## Finding the thickness of a film with (0001) faces that sets the work function of Lu (hcp)

The target is a work function of 3.467 eV for Lu (hcp), with a tolerance of 0.003 eV. The thickness of a film with (0001) faces is varied, and each setting is calculated with r2SCAN in VASP. These calculations start from structures relaxed with a different method, PBE. Only the values 5.5, 10.9, 16.4 and 21.9 Å can be sampled in the calculations.

The first run, at 5.5 Å, gives 3.391 eV. Run one used the outermost setting, and the value came out too low. The remaining settings are all on one side. The search moved to 16.4 Å. This run gave 3.467 eV. The value is within the tolerance. No further runs are needed. The search took two runs.